The goal is the strain along [001] under uniaxial stress at which ScAl2GaN4 (P4mm) has a mean nearest-neighbour distance of 2.0379 Å, to within 0.0020 Å. Each run uses PBEsol in Quantum ESPRESSO. Only -1, 0, +1 and +2 % are open to calculation.

Start at 0 %. This gives 2.0139 Å. The result is too low, and stretching a crystal usually moves its atoms apart. So +2 % is the next setting. It yields 2.0386 Å. That is within the tolerance, so no further run is needed. Total: two runs. An interpolation between runs puts exactly 2.0379 Å at about +1.94 %.